At which strain along [001] under uniaxial stress does the band gap of Al2SeS (Pmn2_1) come to 1.76 eV, within 0.01 eV? To answer this, PBE calculations are run in PySCF 2.15.1 at several settings. Runs are available only at the following settings: -1, -0.5, 0, +0.5 and +1 %.

The starting point is 0 %, and the result there is 1.74 eV. The result lies below the target. With only one run, the direction is not yet known, so the next run is placed at -1 %. It gives 1.68 eV. From the last two runs, a linear estimate puts the target at about +0.33 %. The run is made at +0.5 %, the nearest available setting, and gives 1.76 eV. This value matches 1.76 eV within the tolerance, which ends the search.